Exercise: search 14 crystals that contain strontium for a band gap of 2.29 eV. The tolerance is 0.20 eV. We calculate one candidate at a time with r2SCAN in VASP.

The table lists the formation energy of each candidate. These values come from earlier calculations.

```
candidate   structure  formation energy (eV/atom)
BaSrTi2O6       Fm-3m                       -3.47
Ba3Sr2CaO6      P-62m                       -2.84
SrSn2          P6/mmm                       -0.47
Ba2SrNb2O8       R-3m                       -3.19
Sr4Al2PN         Amm2                       -0.49
SrSnO3           R-3c                       -2.51
SrHf2PbO6       Fm-3m                       -3.28
SrVInO4          I4mm                       -2.34
Sr3Zr2RuO9     P4/mmm                       -3.07
Sr2TaInO6      P2_1/c                       -3.01
SrSi2            R-3m                       -0.40
BaSrCo2O6      P4/mmm                       -1.93
Ba2SrTi3O9         Pm                       -3.47
SrSnS2         P2_1/c                       -1.49
```

For crystals that contain strontium, earlier results link the formation energy to the band gap. A higher formation energy mostly comes with a smaller band gap. The search follows this trend. The first candidate is SrSnS2. Its band gap comes out as 1.53 eV. Too low. Next comes SrVInO4, with a lower formation energy of -2.34 eV/atom. It yields 0.00 eV. This is unexpected. The result for SrVInO4 is further from the target, although its formation energy pointed the other way. Other factors besides the formation energy must matter. We carry on. We are below the target. We therefore move to a lower formation energy. The candidate BaSrTi2O6 has -3.47 eV/atom and gives 2.19 eV. The tolerance is met. We have found the crystal after three runs.